## Search over biaxial strain in the (100) plane for a set mean nearest-neighbour distance in SnSiO4 (Pmn2_1)

For SnSiO4 (Pmn2_1), the biaxial strain in the (100) plane is varied until the mean nearest-neighbour distance comes within 0.0010 Å of 1.8540 Å. All runs use PBEsol in VASP. The settings that can be computed are -0.75, 0, +0.75 and +1.5 %.

The first calculation is done at 0 %. It gives 1.8615 Å.

The last result was too high. The choice of the next setting follows from the fact that stretching a crystal usually moves its atoms apart. That setting is −0.75 %. It yields 1.8542 Å. The search ends here, after two runs. The result is within the tolerance.